This page records a search for the biaxial strain in the (010) plane that brings the minimum direct gap of Mg2ZnO3 (Immm) to 3.169 eV (tolerance 0.020 eV), using PBE in VASP. Runs are possible at -2, -1, 0, +1 and +2 % and at no other settings.

I began with 0 % and got 3.292 eV. The value is above the target. To see which direction lowers it, I ran +2 % next and got 3.047 eV. Drawing a straight line through the last two results puts the target near +1.0 %. So next is +1 %, giving 3.174 eV. The target of 3.169 eV is met within the tolerance, and the search stops.